Search over strain along [100] under uniaxial stress for a target minimum direct gap in Sr2ScTaO6 (Pmm2)

At which strain along [100] under uniaxial stress does the minimum direct gap of Sr2ScTaO6 (Pmm2) come to 1.86 eV, within 0.01 eV? Calculations with SCAN in VASP are used to answer this. All calculations start from structures previously relaxed with PBE. Only the settings 0, +0.5, +1 and +1.5 % were available for the runs.

The first run, at 0 %, gives 1.90 eV.

A value above the target came from the very first run, which used an extreme setting. Only the settings on the opposite side are left, and +0.5 % is tried next, giving 1.86 eV. That result lies close enough to 1.86 eV, so no further run is needed.